The task: find one of 14 crystals that contain cadmium whose Young's modulus is 73.38 GPa, within 4.00 GPa. We calculate candidates one by one with MACE-MPA-0 in MACE.

Earlier calculations give the mean nearest-neighbour distance of each candidate. The table lists them.

| candidate | mean nearest-neighbour distance (Å) |
|---|---|
| CdPbSeS (R3m) | 2.8618 |
| MgZn6CdO8 (Imm2) | 1.9867 |
| Zn3CdO4 (I-42m) | 2.0328 |
| Cd6SeS5 (P3m1) | 2.5860 |
| MgZnCd2Se4 (P222_1) | 2.5729 |
| Zn3CdSe2S2 (R3m) | 2.4237 |
| MgCd2CuO4 (P3m1) | 2.0436 |
| CdGeP2 (I-42d) | 2.4196 |
| Mg3CdO4 (P3m1) | 2.0097 |
| Nb6InCd (Pm-3) | 2.7221 |
| Cd2Pt (antifluorite) | 2.7903 |
| ZnAl3GaCdO8 (P-1) | 1.8920 |
| Cd4SeS3 (P-43m) | 2.5959 |
| Zn2CdCuO4 (P3m1) | 2.0194 |

For crystals that contain cadmium, earlier results link the two properties: when the mean nearest-neighbour distance is larger, the Young's modulus is mostly lower. We choose candidates with this in mind. We start with MgCd2CuO4. The result is 58.34 GPa. We need a higher value, so we move to a smaller mean nearest-neighbour distance. ZnAl3GaCdO8 has 1.8920 Å and gives 209.87 GPa. The linear estimate gives a mean nearest-neighbour distance of about 2.0286 Å. Of the crystals left, Zn3CdO4 lies nearest, at 2.0328 Å. We get 91.15 GPa. We stop the search after three runs. The results and the rule behind the search say that the wanted crystal should have a mean nearest-neighbour distance between 2.0328 Å and 2.0436 Å. None of the untried candidates lies there. Among the crystals tried, MgCd2CuO4 comes closest, at 58.34 GPa.